This search asks which pressure gives HfO2 (Pca2_1) a lattice parameter c of 4.9607 Å, within 0.0040 Å. The calculations are done with PBEsol in VASP. Runs can be done at 0, 2.5, 5, 7.5 and 10 GPa, but not at any setting in between or beyond.

Our starting point is 0 GPa, which gives 5.0211 Å. Physics helps here: pressure usually shortens the lattice parameters. As the current value is too high, we move to 2.5 GPa. The result is 5.0014 Å.

From a straight line through the two latest results, the target should be reached at about 7.7 GPa. Running at 7.5 GPa, the nearest option, gives 4.9614 Å. That meets the target of 4.9607 Å. The search is complete after three runs.